Choice of the strain along [001] under uniaxial stress for a given transverse strain of Ti2V2Si3Ge (Pmm2)

At which strain along [001] under uniaxial stress does the transverse strain of Ti2V2Si3Ge (Pmm2) reach -0.5 %, within 0.1 %? We answer this with PET-MAD-S 1.6 calculations in UPET 0.3.1. Only the settings -3, -1.5, +1.5 and +3 % can be used.

The first run, at -3 %, gives 1.1 %. So far the value is too high. We know that a crystal that is stretched in one direction usually shrinks across it. The search therefore moves to +1.5 % and obtains -0.5 %. That is close enough to -0.5 %. No further runs are needed.